## Locating a crystal with a specified effective electron mass among crystals of three elements

The question was which of 9 crystals of three elements had an effective electron mass of 0.504 mₑ, within 0.010 mₑ. The effective electron mass was calculated for one candidate at a time with LDA in GPAW 26.7.0. Relaxation of the crystal structures had been carried out beforehand with rVV10.

Before the search, the minimum direct gap of every candidate was available from earlier work, and these values were tabulated as follows.

```
candidate  structure  minimum direct gap (eV)
WMo3Se8        P-6m2                      1.2
Mo2SeS3         P3m1                      1.1
WMo3S8         P-6m2                      1.4
Sc2Ge2Te5      P-3m1                      0.9
Al2PN          P-6m2                      1.0
WMo3Te8        P-6m2                      0.8
ZrSn3S8        P-3m1                      1.3
PTeS2             P1                      0.7
Sn3Se2S4       P-3m1                      0.7
```

Among crystals of three elements, earlier results had shown that a larger minimum direct gap was mostly accompanied by a larger effective electron mass. I used this to choose the next candidate.

1. First, Al2PN was calculated, with a result of 0.172 mₑ.
2. This was too low, so a crystal with a larger minimum direct gap was tried next: WMo3S8, with a minimum direct gap of 1.4 eV. It gave 0.675 mₑ.
3. A straight line through the last two results placed the target at a minimum direct gap of about 1.3 eV. Of the remaining candidates, ZrSn3S8 came nearest, with 1.3 eV, and gave 0.508 mₑ.

This crystal therefore matched the target of 0.504 mₑ, and the search was complete after three runs.